Search of crystals that contain lanthanum for a given volume per atom

r2SCAN+D4 calculations in the unnamed plane-wave code, one candidate at a time, seek a volume per atom of 10.36 Å³ (within 0.70 Å³) among 14 crystals that contain lanthanum.

The table gives the mean atomic mass, already known, for every candidate.

```
candidate	structure	mean atomic mass (u)
La2O3	P-3m1	65.2
LaH2	fluorite	47.0
LaGaO3	R-3c	51.3
LaBiTeO2	I4mm	101.5
LaSb	rock salt	130.3
LaGaO3	Imma	51.3
La4TeSO4	Cmmm	77.9
LaInO	P4/nmm	89.9
LaO2	I4/mmm	57.0
LaCuO2	R-3m	58.6
LaAlO3	R-3c	42.8
LaInO3	R-3c	60.3
LaHg	CsCl type	169.8
LaClO	P4/nmm	63.5
```

The choice is guided by earlier results for crystals that contain lanthanum: where the mean atomic mass is higher, the volume per atom is mostly larger as well.

For La2O3, the first candidate, the volume per atom is 16.30 Å³. Too high, hence a lower mean atomic mass. LaAlO3, at 42.8 u, gives 10.83 Å³. This crystal meets the target 10.36 Å³ within the tolerance and ends the search after two runs.